## Biaxial strain in its plane as a control parameter for the mean nearest-neighbour distance of ZnCd2Cl6 (single layer)

Calculations at the LDA level with GPAW were used to find the biaxial strain in its plane for which the mean nearest-neighbour distance of ZnCd2Cl6 (single layer) equals 2.4702 Å to within 0.0010 Å. The available settings are restricted to 0, +1.2, +2.4 and +3.6 %.

The search was started at 0 %, where 2.4627 Å was found.

The value obtained so far was too low. Since stretching a crystal usually moves its atoms apart, the search moved to +2.4 %, which gave 2.4799 Å.

Linear estimation from the last two runs gives approximately +1.0 %. The calculation was therefore performed at +1.2 %, the nearest setting available, and gave 2.4708 Å.

The deviation from the target of 2.4702 Å is smaller than the tolerance, and the search was stopped at this point.